The task is to find the biaxial strain in the (11-20) plane at which TaWMo2Se8 (P-6m2) has a mean nearest-neighbour distance of 2.5353 Å, to within 0.0010 Å. The answer is sought through PBE+D3(BJ) calculations in VASP. Only the settings -1.5, -1, -0.5 and 0 % may be used for the runs.

At 0 %, the starting point, the result is 2.5466 Å.
It is known that stretching a crystal usually moves its atoms apart. With the current value too high, the appropriate next setting is therefore -1 %, giving 2.5373 Å.
The last step went the right way but not far enough, so the next run is at -1.5 %, further on. It gives 2.5325 Å.
Settings -1.5 % and -1 %, which are neighbours, give results either side of 2.5353 Å, and neither lies within the tolerance, so no setting is found. The closest result is that of -1 %, namely 2.5373 Å. A straight-line estimate puts the target at about -1.21 %.